**Setting the lattice parameter a of TaN (WC type) by varying the share of Ta replaced by Nb**

Sought: the share of Ta replaced by Nb that brings the lattice parameter a of TaN (WC type) to 2.9299 Å, within 0.0008 Å. Each run uses r2SCAN+D3(BJ)-ATM+SOC in the unnamed plane-wave code. The available settings are 0, 33.3, 66.7 and 100 %. No other setting can be run.

A first run at 66.7 % yields 2.9411 Å. The value is too high. One run gives no direction, so the next run is at 0 %, giving 2.9300 Å. That result is within the tolerance, and the search stops after two runs.